To find the strain along [110] under uniaxial stress at which the uniaxial stress of LaAlO3 (cubic perovskite) comes to -12.2 GPa (within 1.0 GPa), I did a series of r2SCAN+D3(BJ) calculations with the unnamed plane-wave code. The setup allows runs at -3, -1.5, +1.5 and +3 %, but not at any other setting.

Starting at +1.5 %, the calculation gave 5.4 GPa. With the current value too high, and given that more stretching needs more tensile stress, the sensible next step was -3 %. It produced -12.3 GPa. That was close enough, so the search ended after two runs.